**Determination of the strain along [111] under uniaxial stress that gave SiGe (zinc blende) the wanted density**

The task was to find the strain along [111] under uniaxial stress at which the density of SiGe (zinc blende) reached 3.825 g/cm³, within 0.005 g/cm³. This was determined with optB86b-vdW calculations in VASP. The available runs covered -2, -1, 0, +1 and +2 %, and nothing in between or beyond.

The starting point was 0 %. The result was 3.878 g/cm³. It was known that stretching a crystal usually lowers its density. As the current value was too high, the search moved to +1 %, which gave 3.851 g/cm³. A straight line through the last two runs reached the target at about +2.0 %. The nearest available setting was +2 %, which gave 3.824 g/cm³. That value lay within the tolerance, and the search was closed.